Which of the crystals of space group Amm2 that contain chlorine reaches a target effective electron mass

This brief searches 10 crystals of space group Amm2 that contain chlorine for one whose effective electron mass is 1.395 mₑ, to within 0.030 mₑ. Each candidate is calculated in turn with PBEsol, using VASP. Earlier calculations give the band gap for every candidate, as shown in the table.

```
candidate     band gap (eV)
Ag5PS4Cl2             1.372
Cs2SnPbBr5Cl          0.790
In2BrCl               0.650
Mg4AsBrCl4            2.318
Ag5S4NCl2             0.534
K5PS4Cl2              2.786
NaLiB2Cl8             5.430
K2PdBrCl3             1.343
NaCuCl2               0.684
SnPbBi2Cl2O4          1.293
```

The choice here is guided by earlier results for crystals of space group Amm2 that contain chlorine: a larger band gap mostly comes with a larger effective electron mass. The search begins with K2PdBrCl3. Its effective electron mass is 0.889 mₑ. To bring the value up, the search moves to a larger band gap. With 2.786 eV, K5PS4Cl2 is chosen, and it gives 1.392 mₑ. This crystal is the one that was looked for, and the search ends here.